At which biaxial strain in the (0001) plane does the basal-plane lattice thermal conductivity at 300 K of MgZnO2 (R3m) come to 44.1 W/(m K), within 0.7 W/(m K)? We run PET-MAD-S 1.6 calculations in UPET to find out. We restrict the search to -2, -1, 0, +1 and +2 %, since the setup allows runs at these settings only.

The first result is 51.0 W/(m K), at −1 %. This is too high, and one run does not show which way to go, so we make a second run at 0 %. It gives 49.4 W/(m K). We keep the direction and extend the step to +1 %. The result is 46.4 W/(m K). A straight line through the last two runs reaches the target at about +1.8 %. The nearest available setting is +2 %, and it gives 42.7 W/(m K). The results for the neighbouring settings +1 % and +2 % straddle 44.1 W/(m K), and neither is close enough. The search settles on +2 %, the closer of the two, with 42.7 W/(m K). A linear fit between them reaches the target at about +1.6 %.